The runs below search for the biaxial strain in the (001) plane that gives HfTiPb2O6 (Pmm2) a volume per atom of 13.375 Å³, allowing 0.008 Å³ either way. They were done with PBEsol in the unnamed plane-wave code. Calculations exist at -1, -0.5, 0, +0.5 and +1 %. Settings in between were not run.

The first setting tried is 0 %, and the result is 13.406 Å³. Because stretching a crystal usually gives it more volume, a value that is too high tells us which side to search next. The next setting is -0.5 %, with a result of 13.373 Å³.

Since this falls within the tolerance, the search is complete. By interpolation between the runs, the setting that gives exactly 13.375 Å³ is about -0.470 %.